## A crystal with a target formation energy from a set of crystals of space group P4/mmm

The aim is to find which of 13 crystals of space group P4/mmm has a formation energy of -2.8981 eV/atom, within 0.1000 eV/atom. The formation energy is calculated with PBEsol in CP2K, one candidate at a time. The candidates, with their known mean atomic mass:

| candidate | mean atomic mass (u) |
|---|---|
| PtW2Si5 | 87.9 |
| Ti2NbMoN4 | 42.6 |
| Ba2HfNbO6 | 64.2 |
| Sr2ZrTiO6 | 41.0 |
| SrNb2SnO6 | 48.8 |
| Ca6SbPCl6 | 43.3 |
| TiAlCu2 | 50.5 |
| LaYGa2O6 | 46.3 |
| HfZn2Ga | 94.7 |
| Ba2TiNbO6 | 51.1 |
| HfNbCr2Mo4 | 94.9 |
| Cs2AgBiBr6 | 106.2 |
| GeSnS2 | 63.9 |

In crystals of space group P4/mmm, earlier results link a higher mean atomic mass mostly to a higher formation energy. This trend guides which candidate comes next.

The formation energy of TiAlCu2, the first candidate, comes out as -0.2119 eV/atom.

The result is too high. Next is Ti2NbMoN4, whose mean atomic mass is lower (42.6 u), giving -1.3962 eV/atom.

To lower the result, Sr2ZrTiO6 is chosen for its lower mean atomic mass of 41.0 u. It gives -3.2709 eV/atom.

The search closes without a hit. Its rule and the data so far call for a mean atomic mass in the range 41.0 u to 42.6 u to reach -2.8981 eV/atom. No untried candidate lies in that range. The best result, from three runs, was -3.2709 eV/atom for Sr2ZrTiO6.